Aim of this series: the share of B replaced by Ga giving BN (zinc blende) a longitudinal speed of sound of 15.159 km/s within 0.400 km/s, found from runs with PET-OMAD-S in UPET. Runs were possible only at 0, 25, 50, 75 and 100 %.

First run at 100 %: 7.156 km/s. The first run had used a setting at one end of the range, and its result was too low. Only settings on one side were left, so 50 % came next. It gave 9.464 km/s.

The last step went the right way but not far enough, so the next run was at 0 %, further on. It gave 15.196 km/s. The result lay within the tolerance, so the search stopped there. By interpolation between the runs, the setting for exactly 15.159 km/s was about 0.3 %.

All runs described above are listed below in the order they were made.

| share replaced (%) | longitudinal speed of sound (km/s) |
|---|---|
| 100 | 7.156 |
| 50 | 9.464 |
| 0 | 15.196 |